For InS (single layer), the strain along the line at right angles to a shortest lattice vector under uniaxial stress required to bring the mean nearest-neighbour distance to 2.5180 Å, within 0.0006 Å, was established by a series of PET-OMAD-S calculations with UPET. Runs can be performed only at the settings -1.5, -0.75, 0, +0.75 and +1.5 %, and no intermediate values are accessible.

A value of 2.5222 Å resulted from the initial run at 0 %. The value obtained so far was too high. Since stretching a crystal usually moves its atoms apart, the search moved to −1.5 %, which gave 2.5133 Å. A linear estimate based on the last two results places the target near −0.71 %. The closest available setting is −0.75 %, at which 2.5178 Å was obtained. This meets the target: at −0.75 %, a value of 2.5178 Å is obtained, close to 2.5180 Å, after three runs.